Which of the crystals of space group R3 has the wanted formation energy

Among 14 crystals of space group R3, we look for one whose formation energy is -1.60 eV/atom, to within 0.10 eV/atom. Each candidate is calculated separately with PBE+U, using VASP.

Each candidate comes with a known mean atomic mass, listed here.

```
candidate,mean atomic mass (u)
Sr11Eu3Sn3P12,74
Eu10Zn3AlRu6,117
Ba2Sm4EuO9,73
Cr2FeBiO6,46
Eu10AlGa3Ru6,118
Al3FeB6O15,18
Fe3Co3B4O12,26
TbMn6AgO8,45
TiMnCo2O6,32
Co3Hg3B4O12,46
Cr2AuBiO6,61
CrAl3O6,23
TiCdFe2O6,37
Sr11Eu3Sn3As12,92
```

In earlier results for crystals of space group R3, crystals whose mean atomic mass is higher mostly have a formation energy that is higher. This gives us a reasonable order in which to try the candidates.

The calculation for Co3Hg3B4O12 comes first and gives -1.79 eV/atom. That lies below the target, so we look for a higher mean atomic mass. The choice is Cr2AuBiO6, whose mean atomic mass is 61 u, and the result is -1.54 eV/atom. This crystal is the one we were looking for, so the search ends here.